# Finding the pressure that gives Ba2TaAlSe6 (P4/mmm) a chosen mean nearest-neighbour distance

For Ba2TaAlSe6 (P4/mmm), we look for the pressure that gives a mean nearest-neighbour distance of 2.699 Å, to within 0.002 Å. Each run is a SevenNet-0 calculation in SevenNet 0.13.0. We can carry out runs at 0, 1, 2 and 3 GPa and at no other settings.

We begin at 1 GPa and obtain 2.725 Å.

So far the value is too high. Physics gives a clear hint here: pressure usually brings the atoms closer together. Following that hint, we move to 3 GPa and obtain 2.700 Å. This is within the tolerance, and the search ends here after two runs.